Ti2SiGe (Pmmm): finding the biaxial strain in the (001) plane for a given in-plane stress

Problem: at which biaxial strain in the (001) plane does the in-plane stress of Ti2SiGe (Pmmm) reach 1.83 GPa, to within 0.40 GPa? This is answered by calculations with PBEsol in GPAW 26.7.0. The runs are restricted to -1.5, -0.75, +0.75 and +1.5 %, and no other settings are available.

Run 1 at −0.75 %: −2.04 GPa.
The current result is too low. Given that more stretching needs more tensile stress, +0.75 % is the sensible next choice, and it yields 1.82 GPa.
That lies within the tolerance, and the search is complete after two runs.